Goal: the number of layers that brings the band gap of MoS2 (R3m) to 1.86 eV, within 0.01 eV. Each run is a calculation with non-SCC DFTB+LJ in DFTB+ 25.1. Before these calculations, all structures were relaxed with PBE+D3(BJ). Runs are possible only at the following settings: 1, 2, 3 and 4 layers.

The first run, at 3 layers, gives 1.89 eV. The value is too high, but one point does not show the direction. I try 2 layers next, which gives 1.96 eV.

That moved away from the target. Going the other way, to 4 layers, gives 1.86 eV. That is close enough to the target of 1.86 eV, and the search stops after three runs.